The biaxial strain in the (001) plane at which In6PtGe2O9 (Fm-3m) reaches a target minimum direct gap

We search for the biaxial strain in the (001) plane that sets the minimum direct gap of In6PtGe2O9 (Fm-3m) to 2.36 eV within 0.01 eV. Each run uses HSE06@PBE in GPAW 26.7.0. All structures had been relaxed with PBE before these calculations. Calculations are available only at 0, +0.5, +1 and +1.5 %.

The initial setting is +1 %. It yields 2.27 eV. The result lies below the target. A second run at +1.5 % is needed to find the direction. It yields 2.22 eV. A linear estimate places the target near +0.10 %. The closest available setting is 0 %. The run gives 2.36 eV. The target, 2.36 eV, is thus met within the tolerance. In total the search took three runs.

The table below gives every run in chronological order.

```
strain (%)  minimum direct gap (eV)
1                              2.27
1.5                            2.22
0                              2.36
```